Candidates from crystals of space group Fmm2 for a required Debye temperature

Candidates: 10 crystals of space group Fmm2. Wanted: a Debye temperature of 161 K, allowing 20 K. Each is calculated in turn with MACE-MPA-0 in MACE. Earlier calculations already give the volume per atom of every candidate. Listed below.

| candidate | volume per atom (Å³) |
|---|---|
| TaNb7C8 | 11.760 |
| Al2B2Sb3P | 21.245 |
| TaNb7N8 | 10.920 |
| Al2B2SbP3 | 17.502 |
| Cu2HgSnSe2S2 | 23.678 |
| GaCd2AgSe2S2 | 26.086 |
| MnFeNi | 11.405 |
| SiSnSe4 | 33.867 |
| Mo10Si3Ge3 | 14.588 |
| Nb4CN3 | 11.083 |

Earlier results for crystals of space group Fmm2 show that those with a larger volume per atom mostly have a lower Debye temperature. Used this to choose the next candidate.

1. First candidate: TaNb7C8, Debye temperature 471 K.
2. Since the last result is too high, tried Cu2HgSnSe2S2 (a larger volume per atom, 23.678 Å³) and got 204 K.
3. A straight line through the last two results puts the target at a volume per atom of about 25.597 Å³. Nearest of those left is GaCd2AgSe2S2, at 26.086 Å³, and it gives 199 K.
4. Going to a larger volume per atom because the value is too high: SiSnSe4, volume per atom 33.867 Å³, result 157 K.

This is the crystal sought (target 161 K). Search stopped after four runs.